Calculations with PBEsol, performed in VASP 6.6.1, are used to locate the thickness of a film with (100) faces at which CoCuSi2 (Pmn2_1) has a mean nearest-neighbour distance of 2.2500 Å, within 0.0002 Å. Within this study, a crystal can be computed at 5.1, 6.8, 8.5 and 10.2 Å only.

A first calculation at 6.8 Å yields 2.2497 Å.

Too low, then, though one run cannot tell which way to adjust. A second run at 8.5 Å produces 2.2501 Å. The value is acceptably close to 2.2500 Å, and no further runs are required.